## A hunt through crystals that contain zinc for a target band gap

Among 10 crystals that contain zinc, we calculate the band gap of one candidate at a time with EV93 in VASP, looking for one within 0.1 eV of 1.9 eV. Before these calculations, the structures had been relaxed with HSE06.

The table below gives the mean atomic mass, which is known for all candidates:

```
candidate,mean atomic mass (u)
ZnAl4As4S (R3m),51
ZnIn4As4S (R3m),86
Sc4ZnAs4S (R3m),58
ZnSe (R3m),72
Zn3HgS4 (P3m1),66
Zn2HgS3 (P1),71
ZnTe (R3m),96
Zn4CdTeSe4 (Imm2),82
Zn2HgTe3 (P1),119
ZnS (R3m),49
```

Previous results give us a rule of thumb for crystals that contain zinc. When their mean atomic mass is higher, their band gap is mostly smaller, and this guides the choice.

Our first calculation, for Zn2HgS3, gives 1.2 eV.

The result is below the target, so we turn to a crystal with a lower mean atomic mass, namely ZnAl4As4S (51 u), which gives 1.9 eV.

This is the crystal we were looking for.